**Which share of Ga replaced by B yields the wanted mean nearest-neighbour distance in AlGa2In2Sb5 (C222_1)**

Which share of Ga replaced by B gives AlGa2In2Sb5 (C222_1) a mean nearest-neighbour distance of 2.4901 Å? A deviation of up to 0.0050 Å is accepted. The mean nearest-neighbour distance is calculated with r2SCAN in VASP 6.6.1. The choice of setting is limited to 0, 25, 50, 75 and 100 %.

The first setting tried is 25 %. It yields 2.6209 Å. That is too high. One run does not show which way to go, so we try 75 %. This gives 2.4882 Å.

This meets the target, 2.4901 Å, within the tolerance. The search took two runs. An interpolation between runs puts exactly 2.4901 Å at about 74.3 %.